We want to find, among 10 crystals of space group Cm that contain boron, a crystal whose net spin moment per atom is 0.659 μB, allowing 0.030 μB. The net spin moment per atom is calculated for one candidate after another with PBEsol in VASP. Before choosing, we list the mean nearest-neighbour distance of each candidate, which earlier calculations have already provided.

| candidate | mean nearest-neighbour distance (Å) |
|---|---|
| MnCoB | 2.10 |
| VMn3In2B4 | 2.07 |
| MnCo2NiB2 | 2.09 |
| Fe2CoPtB2 | 2.12 |
| Fe2CoPdB2 | 2.09 |
| FePt3B4 | 2.01 |
| FeNiB2 | 1.94 |
| MnCoNi2B2 | 2.09 |
| FeNi3B4 | 1.93 |
| Fe2NiPdB2 | 2.11 |

In earlier results for crystals of space group Cm that contain boron, the mean nearest-neighbour distance and the net spin moment per atom mostly rise together: a larger mean nearest-neighbour distance tends to come with a larger net spin moment per atom. This informs which candidate we take.

First we calculate FePt3B4 and obtain 0.034 μB. Too low. The next candidate, Fe2CoPtB2, has a larger mean nearest-neighbour distance of 2.12 Å and gives 0.902 μB. The result exceeds the target. Next comes VMn3In2B4, with a smaller mean nearest-neighbour distance of 2.07 Å, and it gives 0.171 μB. From a linear estimate based on the last two results, the target lies at a mean nearest-neighbour distance of about 2.10 Å. The nearest remaining candidate, MnCoB with 2.10 Å, gives 0.675 μB. This is the crystal we were looking for, and the search ends here.